At which share of Si replaced by Ge does the band gap of HfNiSi (half-Heusler) reach 0.63 eV, within 0.01 eV? We answer this with PBE calculations in Quantum ESPRESSO. Calculations are available only at 0, 25, 50, 75 and 100 %.

We start at 0 % and obtain 0.69 eV. The first run used a setting at one end of the available range and gave a value above the target, so only settings on one side remain. The next run, at 50 %, gives 0.63 eV. This value falls inside the tolerance, which concludes the search.